A target band gap among crystals that contain scandium

Which of 11 crystals that contain scandium has a band gap of 1.5 eV, within 0.1 eV? Candidates are calculated one at a time with PBEsol in GPAW. For the structures, a prior PBE relaxation was used. The mean atomic mass of each candidate is already known and is listed below.

| candidate | mean atomic mass (u) |
|---|---|
| Lu2ScIn9 (P-3m1) | 119 |
| NaScNb2O6 (P4/mmm) | 35 |
| Sc2AlGaO6 (Cm) | 28 |
| ScAl2Ga2N5 (C2/m) | 31 |
| ScTaSn2O6 (P4/mmm) | 56 |
| Y2ScAlO6 (R-3) | 35 |
| ScAlIn2N4 (P4mm) | 45 |
| ScTaO4 (Cmc2_1) | 48 |
| ScIn5N6 (Cm) | 59 |
| La3ScCo4Te4 (P-43m) | 101 |
| ScTaAl2O7 (Cmmm) | 36 |

Among crystals that contain scandium, a higher mean atomic mass has mostly gone with a smaller band gap in earlier results, so the choice is made with that in mind.

Starting with La3ScCo4Te4, the result is 0.4 eV. The result lies below the target, so the search moves to a lower mean atomic mass. ScTaSn2O6, at 56 u, gives 1.5 eV. This is the crystal we were looking for, so the search stops here.